Effective electron mass of CuH (wurtzite) versus biaxial strain in the (0001) plane: search for a target value

Target: an effective electron mass of 0.173 mₑ for CuH (wurtzite), within 0.001 mₑ. The biaxial strain in the (0001) plane is varied, and each run is calculated with TPSS in VASP 6.6.1. All structures had been relaxed with PBEsol before these calculations. The available settings are limited to -2.4, -1.2, 0, +1.2 and +2.4 %.

The run at 0 % comes first and gives 0.452 mₑ. This is too high, and one run does not show which way to go. A second run at +1.2 % gives 0.175 mₑ.

The direction was right, the step too short. A run further on, at +2.4 %, gives 0.173 mₑ. This lies within the tolerance, and the search is complete.